Strain along [010] under uniaxial stress and the band gap of GaInSeS2 (Cmc2_1)

We seek the strain along [010] under uniaxial stress for which the calculated band gap of GaInSeS2 (Cmc2_1) equals 2.753 eV within 0.005 eV. All runs use evGW@r2SCAN in VASP 6.6.1. The crystal structures were relaxed beforehand with r2SCAN+D3(BJ). Runs can be carried out at -2.25, -1.5, -0.75 and 0 %, and at no other setting.

A first calculation at 0 % gives 2.828 eV. An extreme setting was used first, and the value it produced is above the target. Because no setting lies further out, the search proceeds inward to -1.5 %, which gives 2.753 eV. The target is reached within the tolerance after two runs, and the search ends here.